Target density within crystals that contain copper

Sought among 14 crystals that contain copper: a density of 7.852 g/cm³, within 0.200 g/cm³. Candidates are calculated one at a time with PET-OMat-S in UPET.

Already known mean atomic mass per candidate:

```
candidate	structure	mean atomic mass (u)
MnCuTe2	P-3m1	93.42
NaCuH2S2	Pccm	25.45
Ni3Cu	R-3m	59.91
TaCu2	cubic Laves	102.68
SrScCu10	P6/mmm	64.00
Cu3Sn2Sb2	Cm	95.94
BaAl3Cu	I4mm	56.36
ZnCuSeS	P3m1	59.99
FeCu2	fluorite	60.98
Cr2Cu2C	P4/mmm	48.62
Al5Ni2CuRu2	P2/m	51.80
CuPdSi4	R-3m	47.05
CuPtSn2	Pnnm	124.01
Al2Ni3Cu3	Pmm2	52.59
```

In earlier results for crystals that contain copper, mean atomic masses and densities mostly rise together: a higher mean atomic mass usually means a higher density. This guides the choice.

Candidate 1 is SrScCu10, with a density of 7.096 g/cm³. Since the result falls short, the next pick has a higher mean atomic mass: MnCuTe2 at 93.42 u, yielding 7.097 g/cm³. Below the target, so a higher mean atomic mass is tried next. TaCu2, at 102.68 u, gives 12.412 g/cm³. A straight line through the last two results gives a mean atomic mass of about 94.74 u. The nearest candidate left, Cu3Sn2Sb2 with 95.94 u, gives 7.712 g/cm³. This crystal is the one looked for, and the search ends here.